The question here is which share of S replaced by Se brings the mean nearest-neighbour distance of VWS4 (single layer) to 2.3492 Å within 0.0070 Å. It is answered with PBEsol calculations in the unnamed code. The choice is limited to 0, 25, 50, 75 and 100 %, because runs were possible only at these settings.

Starting at 100 % gives a value of 2.4848 Å. With the first run at the limit of the range and its value too high, only the settings on the far side were left to try. 50 % came next and gave 2.3873 Å. The last two runs give a linear estimate of about 30 %. The nearest setting to this is 25 %, where the result is 2.3720 Å. This moved toward the target without reaching it, so we go further to 0 %, which gives 2.3483 Å. The result lies close enough to 2.3492 Å to count as a match, and the search stopped here.